### How to set the share of Ti replaced by Nb so that Ti3TaAl8 (Cm) reaches a chosen formation energy

At what share of Ti replaced by Nb does Ti3TaAl8 (Cm) reach a formation energy of −0.3128 eV/atom, to within 0.0040 eV/atom? Calculations with PBEsol in VASP can settle this. You can't pick an arbitrary value here. Runs are possible only at 0, 33.3, 66.7 and 100 %.

At 33.3 % the result is −0.3698 eV/atom. This falls short of the target. To find out which way to move, the next run is at 0 %, and it comes out at −0.3949 eV/atom. Since the value got further from the target, the next run goes the opposite way, to 100 %. It gives −0.3130 eV/atom. The result is within the tolerance around the target, which ends the search after three runs.